**Pressure as a control parameter for the mean nearest-neighbour distance of PtS (P4_2/mmc)**

Calculations with r2SCAN in GPAW are used to locate the pressure at which PtS (P4_2/mmc) has a mean nearest-neighbour distance of 2.259 Å, within 0.003 Å. Calculations are available only at 0, 4, 8 and 16 GPa.

The search starts at 0 GPa, where the result is 2.321 Å.

It is known that pressure usually brings the atoms closer together. Given a result that is too high, the search continued with 8 GPa, which gave 2.286 Å.

A straight line through the last two runs reaches the target at about 14.2 GPa. The nearest available setting is 16 GPa, which gives 2.260 Å.

With this result inside the tolerance, the search is complete.

The table below lists all runs described above in the order in which they were carried out.

```json
[
  {"pressure (GPa)": 0, "mean nearest-neighbour distance (Å)": 2.321},
  {"pressure (GPa)": 8, "mean nearest-neighbour distance (Å)": 2.286},
  {"pressure (GPa)": 16, "mean nearest-neighbour distance (Å)": 2.260}
]
```